Using LDA (VWN) in FLEUR, I searched for the number of layers at which SnS2 (P6_3mc) has a minimum direct gap of 1.57 eV, to within 0.01 eV. The crystal structures were relaxed beforehand with r2SCAN+D3(BJ), not with the method used here. The available runs cover 1, 2, 3 and 4 layers and nothing in between.

The first run, at 3 layers, gives 1.50 eV. The value is too low. With a single run I cannot tell the direction, so I make a second run at 2 layers, which gives 1.57 eV. That is within the tolerance, so I ended the search here after two runs.